To find the crystal among 13 crystals that contain aluminium whose minimum direct gap is 2.428 eV, within 0.080 eV, the candidates were calculated one by one with SIESTA at the LDA level. From earlier calculations, the mean nearest-neighbour distance is available for every candidate, as shown in the following table.

| candidate | structure | mean nearest-neighbour distance (Å) |
|---|---|---|
| Al2PN | Cm | 2.01 |
| Al4As3P | Cm | 2.40 |
| Al6As5P | P3m1 | 2.43 |
| GaAlN2 | P-4m2 | 1.89 |
| Sc2AlN3 | P-3m1 | 2.14 |
| GaAlP2 | P-4m2 | 2.35 |
| Al2InN3 | Immm | 2.04 |
| AlAgSeS | Cc | 2.34 |
| ScAlSb2O6 | Pmm2 | 1.94 |
| Al6AsN5 | P31m | 1.93 |
| Al2Os | I4/mmm | 2.59 |
| GaAlN2 | Pmn2_1 | 1.89 |
| CaHfAl2O6 | P4/mmm | 1.94 |

For crystals that contain aluminium, earlier results indicate that a larger mean nearest-neighbour distance usually goes together with a smaller minimum direct gap. This helped in deciding which candidate to try.

1. The search begins with GaAlP2, for which the calculation gives 1.542 eV.
2. As this is too low, a crystal with a smaller mean nearest-neighbour distance was needed, so Al2InN3 (mean nearest-neighbour distance of 2.04 Å) came next and gave 2.443 eV.

As this falls within the allowed deviation from 2.428 eV, this crystal is the one that was sought, and the search stopped here.